Using the chgnet package with CHGNet 0.3.0, we search for the biaxial strain in the (0001) plane that brings the volume per atom of AlGa3In2As6 (P3m1) to 25.776 Å³ within 0.010 Å³. Only the settings -0.5, 0, +0.5 and +1 % are admissible for the calculations.

A first calculation at 0 % returns 25.639 Å³. The value obtained so far is too low. It is known that stretching a crystal usually gives it more volume, so the search moves to +1 % and obtains 25.779 Å³. No further adjustment is required, as this result meets the tolerance.